### Finding the biaxial strain in the (001) plane that gives Sr2HfSnO6 (C2/m) a target band gap

Target: a band gap of 3.541 eV for Sr2HfSnO6 (C2/m), to within 0.020 eV, by varying the biaxial strain in the (001) plane. Calculations were done with PBE in VASP. We can carry out calculations at -1, 0, +1 and +2 %, and at no other settings.

A first calculation at 0 % yields 3.830 eV.

The value is above the target. With only one point the direction is unclear, so a second run at +1 % was made, giving 3.692 eV.

The last two points, joined by a straight line, meet the target at about +2.1 %. We used +2 %, the nearest setting, which gives 3.539 eV.

That is within the tolerance of the target, so the search stops here.

The runs described above are listed below in the order in which they were carried out.

```
strain (%)	band gap (eV)
0	3.830
1	3.692
2	3.539
```